Finding a crystal with a given shear modulus among crystals of space group R3m that contain sulfur

Here is a search problem. Which of these 17 crystals of space group R3m that contain sulfur has a shear modulus of 22 GPa to within 1 GPa? We answer it with UPET at the PET-OMat-S level, one candidate after another. The table below lists the volume per atom of each candidate, known from earlier calculations.

| candidate | volume per atom (Å³) |
|---|---|
| Zn4HgS5 | 21.43 |
| Sn4Se7S | 27.36 |
| Cu5TeSe2S2 | 20.16 |
| Be3Cd2TeS4 | 20.06 |
| Co3Sn2SeS | 16.28 |
| Fe2NiBi3S8 | 22.41 |
| NaCrSeS | 19.56 |
| Cd4HgSe4S | 29.30 |
| Be2Cd5S7 | 22.67 |
| CrCdS2 | 23.28 |
| Cu3AsSe3S | 21.21 |
| Hg5Te2S3 | 30.87 |
| Zn2SeS | 21.88 |
| Mg5Te4S | 32.05 |
| MgZn3CdS5 | 21.92 |
| NaZrS2 | 20.29 |
| MgHg4SeS4 | 26.91 |

Among crystals of space group R3m that contain sulfur, a larger volume per atom has mostly gone with a lower shear modulus in earlier results, which tells us where to look. Starting with NaZrS2, we get 30 GPa. Too high a result points to a larger volume per atom, and CrCdS2, at 23.28 Å³, is calculated next, yielding 8 GPa. A straight line through the last two results puts the target at a volume per atom of about 21.38 Å³. Of the remaining candidates, Zn4HgS5 comes nearest (21.43 Å³), and it gives 29 GPa. Drawing a straight line through the last two points, we expect the target near a volume per atom of 22.05 Å³. The closest candidate left is MgZn3CdS5, at 21.92 Å³. Its result is 26 GPa. That's above the target. Next is Be2Cd5S7, whose volume per atom is larger at 22.67 Å³, and it gives 17 GPa. Being below the target, the result points to a smaller volume per atom. For Fe2NiBi3S8 (volume per atom 22.41 Å³), the calculation gave 22 GPa. So this crystal is the one we were looking for.